### Screening crystals that contain tin by volume per atom

We searched 11 crystals that contain tin for a volume per atom of 13.325 Å³ (tolerance 0.600 Å³), calculating one candidate after another with PET-OMat-S in UPET 0.3.1. Known values of the mean atomic mass for the candidates are as follows.

| candidate | mean atomic mass (u) |
|---|---|
| Ca2SnO4 (Pbam) | 37.55 |
| Ge5SnN8 (R-3m) | 42.42 |
| CeNiSn (Pnma) | 105.84 |
| MgSnN2 (R-3m) | 42.76 |
| LiMgPdSn (P-42m) | 64.09 |
| NaLaSn2S6 (P4/mmm) | 59.17 |
| In2SnSe4 (I-4m2) | 94.89 |
| La2Zn6GeSn2 (Amm2) | 89.10 |
| Ge2Sn3C (I-4m2) | 85.57 |
| SiGe2Sn (P-4m2) | 73.01 |
| SnPb5Se3S3 (Cm) | 123.98 |

Earlier results for crystals that contain tin suggest that the volume per atom is mostly larger where the mean atomic mass is higher, and the search uses this as a guide.

For In2SnSe4, the first candidate, the volume per atom is 27.477 Å³.

That is too high, so next is a crystal with a lower mean atomic mass: Ca2SnO4, at 37.55 u. It gives 13.482 Å³.

This crystal matches the target of 13.325 Å³, and the search stops.